Among 12 films that contain arsenic, one with an electron affinity of 4.402 eV is wanted, to within 0.030 eV. The electron affinity is obtained for each candidate in turn with PBE+D3, using GPAW. Before these calculations, the crystal structures were relaxed with PBE. For each candidate, the band gap is already known from previous calculations and is tabulated below.

| candidate | crystal structure | film | band gap (eV) |
|---|---|---|---|
| Ga4In2AsP4N(100) | – | 8 Å, N at the surface | 1.0 |
| Ge15As2N18(0001) | – | 8 Å, As at the surface | 0.9 |
| GaInAsN(11-20) | P3m1 | 7.4 Å | 0.3 |
| GaInAsP(11-20) | P3m1 | 8.3 Å | 1.4 |
| InAs(110) | zinc blende | 10.9 Å | 0.6 |
| GaInAs2(11-20) | P3m1 | 8.4 Å | 1.1 |
| Ga4In2SbAsP4(100) | – | 8 Å, Sb at the surface | 1.2 |
| Ga2AsP(11-20) | – | 8 Å, As at the surface | 1.7 |
| Ga3As2P(100) | Imm2 | 6.0 Å | 0.4 |
| Ga5Sb2As3(110) | – | 10 Å, Sb at the surface | 0.4 |
| Ga2InAsP2(100) | – | 8 Å, As at the surface | 1.3 |
| Ga2InSbAs2(11-20) | P3m1 | 4.3 Å | 1.3 |

In earlier results for films that contain arsenic, a smaller electron affinity was mostly found where the band gap was larger. This relation, limited to films that contain arsenic, is used to select candidates. First, Ga5Sb2As3(110) is calculated, giving an electron affinity of 4.098 eV. This is too low, so the next candidate has a smaller band gap: GaInAsN(11-20), with 0.3 eV. It gives 4.392 eV. Being within the tolerance, this crystal satisfies the search, and no further candidates are examined.